Calculations with PBE in VASP 6.6.1 were used to determine the share of Ni replaced by Pt for which Ni (fcc) reaches a volume per atom of 13.447 Å³, within 0.200 Å³. The available runs are restricted to 0, 25, 50, 75 and 100 %, and intermediate settings were not computed.

A first calculation at 75 % yields 14.546 Å³. This is too high, and since one run does not show which way to go, we made a second run at 25 %, which gives 12.205 Å³. The last two runs, joined by a straight line, suggest roughly 52 %, and the nearest setting we could use, 50 %, yields 13.401 Å³. That is close enough to the target, 13.447 Å³, and the search stops here after three runs.

All of these runs are collected in the following table in the order in which they were carried out.

| share replaced (%) | volume per atom (Å³) |
|---|---|
| 75 | 14.546 |
| 25 | 12.205 |
| 50 | 13.401 |